## Screening crystals of space group Pbcn for a given mean nearest-neighbour distance

Among 9 crystals of space group Pbcn, a crystal with a mean nearest-neighbour distance of 2.070 Å is sought, with a tolerance of 0.010 Å. Each candidate is calculated in turn, using MACE-MPA-0 in MACE.

For all candidates, the mean atomic mass is known in advance. It is listed in the following table.

<table>
<tr><th>candidate</th><th>mean atomic mass (u)</th></tr>
<tr><td>ScTaO4</td><td>48.3</td></tr>
<tr><td>ZrO2</td><td>41.1</td></tr>
<tr><td>PbO2</td><td>79.7</td></tr>
<tr><td>TiO2</td><td>26.6</td></tr>
<tr><td>ZnTe2O5</td><td>50.1</td></tr>
<tr><td>Ir2Se3</td><td>124.3</td></tr>
<tr><td>TaAlO4</td><td>45.3</td></tr>
<tr><td>W2C</td><td>126.6</td></tr>
<tr><td>LaSbO4</td><td>54.1</td></tr>
</table>

Earlier results for crystals of space group Pbcn show that those with a higher mean atomic mass mostly have a larger mean nearest-neighbour distance. This guides the choice of candidates.

The first calculation is for TaAlO4. It yields a mean nearest-neighbour distance of 1.907 Å. A result that is too low calls for a higher mean atomic mass. The candidate PbO2 has 79.7 u. It yields 2.183 Å. Line through the last two results: mean atomic mass ≈ 65.6 u. Nearest candidate left is LaSbO4 at 54.1 u. It gives 2.065 Å. This crystal is therefore the one that was sought.